I wanted to find the shear strain between [110] and [001] at which BeSe (zinc blende) has a band gap of 3.705 eV (tolerance 0.010 eV), so I ran VASP with G0W0@PBE at several settings. All structures had been relaxed with PBEsol first, and I used them as they were. Of all the settings, only 0, +1.5, +3 and +4.5 % are open to me for runs.

I began with +4.5 %, which gave 3.512 eV. The value from my first run was too low, and that run had used the last setting available in that direction. That left one side only, so I tried +1.5 % and got 3.673 eV. I was heading the right way but hadn't reached the target, so I tried 0 % next. The result was 3.740 eV. I could not find a setting within the tolerance. The target, 3.705 eV, lies between what I got for 0 % and for +1.5 %, which are next to each other in the list. +1.5 % is closer, with 3.673 eV, and linear interpolation suggests the target would be reached near +0.8 %.